**Si (diamond): share of Si replaced by Ge needed for a given lattice parameter a**

At which share of Si replaced by Ge does the lattice parameter a of Si (diamond) reach 5.469 Å, within 0.010 Å? AM05 calculations in VASP answer this. The answer is limited to the computed settings, which are 0, 12.5, 62.5, 87.5 and 100 %.

A first calculation at 0 % yields 5.436 Å.

Because the first run, at the end of the range, gave too low a value, all remaining candidates lie on one side. The next is 12.5 %, with a result of 5.467 Å.

This value is close enough to 5.469 Å, so no further runs are needed. Total: two runs.